# Choosing the pressure for YSb (rock salt) to reach a set density

The target is a density of 6.618 g/cm³ for YSb (rock salt), to within 0.030 g/cm³. Runs with PBEsol in VASP at different values of the pressure are used to locate it. The available settings for this search are 0, 2, 4 and 6 GPa, so the answer has to be taken from these alone.

We begin at 0 GPa, which yields 6.110 g/cm³. Because pressure raises the density, a result that is too low tells us which side of the range to try next. We therefore choose 4 GPa and obtain 6.456 g/cm³. From a straight line through the latest two values, the target falls at roughly 5.9 GPa. Running the nearest setting, 6 GPa, gives 6.611 g/cm³. With 6.611 g/cm³ at 6 GPa, the target of 6.618 g/cm³ is reached within the tolerance after three runs.